## The maximum zone-centre phonon frequency without LO shift across crystals that contain zirconium and the search for a target value

Among 10 crystals that contain zirconium, we look for a maximum zone-centre phonon frequency without LO shift of 545.6 cm⁻¹, allowing a tolerance of 20.0 cm⁻¹. The maximum zone-centre phonon frequency without LO shift is computed with MACE-MPA-0 in MACE 0.3.16, one candidate at a time.

The following table gives the mean atomic mass, which is known for all candidates.

\begin{tabular}{lr}
\hline
candidate & mean atomic mass (u) \\
\hline
ZrTaSi2Ge2 (C2) & 79 \\
BaZrNi8Sn2 (Cmmm) & 78 \\
Zr3C (R-3c) & 71 \\
Zr3GeO8 (Cmmm) & 40 \\
ZrSi6C7 (R3m) & 25 \\
ZrSi2GeO8 (Cmm2) & 29 \\
ZrCrCN (P4/mmm) & 42 \\
ZrFeH2 (Cmmm) & 37 \\
ZrCo5RuGe6 (Cmm2) & 71 \\
ZrVCN (P4/mmm) & 42 \\
\hline
\end{tabular}

For crystals that contain zirconium, earlier results indicate that the maximum zone-centre phonon frequency without LO shift is mostly lower when the mean atomic mass is higher. The search makes use of this. For BaZrNi8Sn2, the first candidate, the maximum zone-centre phonon frequency without LO shift comes out as 286.5 cm⁻¹. The value falls short of the target, so we turn to a lower mean atomic mass and calculate Zr3C (71 u), which yields 458.3 cm⁻¹. This is too low, so a crystal with a lower mean atomic mass comes next: ZrVCN, whose mean atomic mass is 42 u. It gives 533.5 cm⁻¹. This crystal matches the target of 545.6 cm⁻¹ within the tolerance and is the one that was looked for.